Target for this search: a strain normal to the plane of 2.206 % for AlGa7P8 (P-4m2), within 0.200 %, set by choosing the biaxial strain in the (001) plane. The runs are done with PBEsol in the unnamed code. The available settings are -2.4, -1.2, +1.2 and +2.4 %, and runs at settings in between are not possible.

A first run at +2.4 % comes out at -2.232 %. At present the value is too low. Physics tells us that a crystal that is stretched in a plane usually gets thinner across it, so -1.2 % comes next. Its result is 1.086 %.

The linear estimate through the last two points is about -2.4 %. At -2.4 %, the nearest setting available, the result is 2.156 %. This meets the target: at -2.4 % the value is 2.156 %, after three runs.